For Ag5Br4F (I4/mmm), the pressure is sought at which the density comes to 7.0 g/cm³ (within 0.1 g/cm³). Calculations with PBEsol in SIESTA 5.4.2 were used for this. Runs can only be performed at the following settings: 0, 1.5, 3 and 6 GPa.

The first run, at 3 GPa, gives 6.7 g/cm³. The value so far is too low. Since pressure raises the density, the next run uses 6 GPa, which gives 7.0 g/cm³. That lies within the tolerance, and no further runs were needed.